This search targets an elastic constant C11 of 136 GPa (within 10 GPa) among 12 crystals that contain aluminium. I calculate candidates one by one with PET-OMAD-S+D3(BJ) in UPET. From earlier calculations, I have the following values of volume per atom for the candidates.

```
candidate          volume per atom (Å³)
AlGa2P3 (P3m1)                   19.688
AlB3P4 (P-43m)                   13.380
Al2AsP (P3m1)                    21.065
LiAlSi2N4 (I-4)                   9.469
Y2Al3GaN6 (P3m1)                 10.202
AlIn2AsP2 (P3m1)                 23.838
Al2SeS (P-6m2)                   21.839
Al2SbAs (P-4m2)                  25.103
AlBAsN (P-6m2)                   14.733
Al4In3As4P3 (R3m)                23.278
AlIn3P4 (P-4m2)                  23.397
AlIn2P3 (P3m1)                   23.027
```

Since earlier results for crystals that contain aluminium mostly pair a larger volume per atom with a lower elastic constant C11, I use the volume per atom to pick which candidate to try.

1. I start with AlBAsN, whose elastic constant C11 comes out as 394 GPa.
2. The value lies above the target, so I select Al2SbAs, with a larger volume per atom of 25.103 Å³. I find 111 GPa.
3. A linear estimate from the last two points gives a volume per atom of about 24.187 Å³. I therefore calculate AlIn2AsP2, with 23.838 Å³ the closest remaining, and get 116 GPa.
4. Following a straight line through the last two results, the target should lie near a volume per atom of 18.778 Å³. The closest remaining candidate, AlGa2P3 at 19.688 Å³, gives 154 GPa.
5. From a linear estimate based on the last two results, I expect the target near a volume per atom of 21.654 Å³. The nearest remaining candidate is Al2SeS, at 21.839 Å³, which yields 101 GPa.
6. A straight line through the last two results puts the target at a volume per atom of about 20.419 Å³. Of the remaining candidates, Al2AsP (21.065 Å³) comes closest and gives 140 GPa.

This crystal is the one sought, as its value is close enough to 136 GPa to meet the tolerance.